The task is to find, among 8 elemental crystals, a crystal whose maximum zone-centre phonon frequency without LO shift is 454.6 cm⁻¹ within 20.0 cm⁻¹. Each candidate is computed in turn with CHGNet 0.3.0 in the chgnet package. From earlier calculations we already have the volume per atom for every candidate:

| candidate | volume per atom (Å³) |
|---|---|
| Ni (hcp) | 10.74 |
| Cu (hcp) | 11.81 |
| Ru (hcp) | 13.96 |
| Sr (hcp) | 54.84 |
| Co (Fd-3m) | 11.42 |
| B (R-3m) | 7.31 |
| La (hcp) | 37.73 |
| Lu (hcp) | 29.85 |

Earlier results for elemental crystals show that those with a larger volume per atom mostly have a lower maximum zone-centre phonon frequency without LO shift. This guides the choice of the next candidate.

To start, we take Ru, which gives 99.0 cm⁻¹. To bring the value up, the next candidate has a smaller volume per atom: B (7.31 Å³). It returns 1040.8 cm⁻¹. A straight line through the last two results puts the target at a volume per atom of about 11.45 Å³. Of the remaining candidates, Co (11.42 Å³) comes nearest and gives 464.3 cm⁻¹. Here we have found the crystal in question, and no further run is needed.